This entry records a search for the pressure that brings the maximum zone-centre phonon frequency without LO shift of GaBN2 (R3m) to 1112 cm⁻¹, with a tolerance of 4 cm⁻¹. Each run uses r2SCAN in VASP. Calculations are available only at 0, 5, 10 and 20 GPa.

The first run, at 20 GPa, gives 1143 cm⁻¹. With the first result too high at an end of the range, only one side of the settings was left to try. Setting 10 GPa came next and yielded 1109 cm⁻¹. As this is within the tolerance around the target, the search ends.